**Finding the pressure that gives ScRu (CsCl type) a chosen change in volume per atom**

The question: at which pressure does the change in volume per atom of ScRu (CsCl type) reach -4.69 %, within 0.20 %? Calculations with TPSS in VASP answer it. Runs are available only at 2, 4, 6 and 8 GPa.

The starting point is 4 GPa. There the value is -2.45 %.

The value lies above the target. One point does not fix the direction. So we try 6 GPa next, which gives -3.57 %.

The last two runs define a straight line. That line hits the target at roughly 8.0 GPa. The run at 8 GPa, the nearest setting, gives -4.63 %.

The target was -4.69 %. This result lies within the tolerance, so we stop after three runs.